The task is to find the biaxial strain in the (100) plane at which MgZn2O3 (I-4m2) has a mean nearest-neighbour distance of 1.981 Å, within 0.001 Å, using rigid-ion Morse in LAMMPS. The choice is limited to -1, 0, +1 and +2 %, since runs are possible only there.

A first run at 0 % yields 1.968 Å. +1 % comes next and gives 1.974 Å. It was chosen because the value so far is too low and stretching a crystal usually moves its atoms apart. Through the last two results, a straight line meets the target at about +2.2 %, so the next run is at +2 %. It gives 1.980 Å. This meets the target of 1.981 Å within the tolerance after three runs.